Calculations with GLLB-SC in GPAW serve to determine the pressure at which MgSnPbBr6 (P312) reaches a band gap of 3.02 eV, within 0.04 eV. Structures used here come from an earlier relaxation with PBEsol. Calculations can be carried out only at the following settings: 0, 2, 4, 6 and 8 GPa.

The search starts at 8 GPa, which gives 2.62 eV. With the first run at the end of the available range and its result too low, all remaining candidates lie on one side. 4 GPa is tried next and gives 2.99 eV. That result lies within the tolerance, so the search stops here after two runs.